The density of Nb (bcc) is to be brought to 9.487 g/cm³, within 0.080 g/cm³. The required pressure is found by runs with PET-OMAD-S, done in UPET. The runs are limited to 0, 4, 8 and 16 GPa.

At 0 GPa, a first value of 8.795 g/cm³ is obtained. 8 GPa is chosen next. The reason is that the current value is too low and pressure raises the density. The run at 8 GPa gives 9.245 g/cm³. The target is placed at about 12.3 GPa by a straight line through the last two runs. The run at 16 GPa, the nearest setting, gives 9.641 g/cm³. The target of 9.487 g/cm³ is bracketed by 8 GPa and 16 GPa. These settings are neighbours, so nothing lies between them. Neither result is within the tolerance. 16 GPa gives the closest value, 9.641 g/cm³. The estimate from a straight line between the two is about 12.9 GPa.